**Finding among films with (11-20) faces a crystal with a given density of states near the Fermi level**

The target is a density of states near the Fermi level of 1.03 states/eV per atom, within 0.03 states/eV per atom, and the candidates are 15 films with (11-20) faces. Calculations with PBEsol in Quantum ESPRESSO 7.5 are run for one candidate after another. Previous calculations have determined the mean nearest-neighbour distance of each candidate. These values are collected in the table below.

| candidate | crystal structure | film | mean nearest-neighbour distance (Å) |
|---|---|---|---|
| Ca6Mg4N5(11-20) | – | 9 Å, Mg at the surface | 2.14 |
| Sc5Zr2B14(11-20) | – | 11 Å, Zr at the surface | 2.00 |
| LaRu3SiSb(11-20) | P-6m2 | 8.6 Å | 2.57 |
| MgReN2(11-20) | P6_3/mmc | 4.3 Å | 1.92 |
| VSiC2(11-20) | P3m1 | 6.2 Å | 1.84 |
| AuPd(11-20) | – | 8 Å, Pd at the surface | 2.74 |
| FeCu(11-20) | R-3m | 8.7 Å | 2.42 |
| RuMo(11-20) | WC type | 9.6 Å | 2.58 |
| SnPb(11-20) | R-3m | 5.1 Å | 3.21 |
| NbP(11-20) | WC type | 11.5 Å | 2.49 |
| Si3Ge5C2(11-20) | R3m | 7.2 Å | 2.12 |
| CdCuSe2(11-20) | R3m | 6.0 Å | 2.39 |
| W3SbP2(11-20) | – | 10 Å, Sb at the surface | 2.48 |
| TaW2C3(11-20) | P-6m2 | 4.4 Å | 2.08 |
| Li2Pt(11-20) | P6/mmm | 10.4 Å | 2.46 |

Among films with (11-20) faces, a larger mean nearest-neighbour distance has mostly gone with a higher density of states near the Fermi level in earlier results. This trend guides the choice of candidates.

The first candidate is W3SbP2(11-20), with a calculated density of states near the Fermi level of 0.64 states/eV per atom. Since the value is too low, a candidate with a larger mean nearest-neighbour distance is chosen next. This is AuPd(11-20), whose mean nearest-neighbour distance is 2.74 Å, and its result is 1.03 states/eV per atom. That meets the target of 1.03 states/eV per atom within the tolerance, and the search stops after two runs.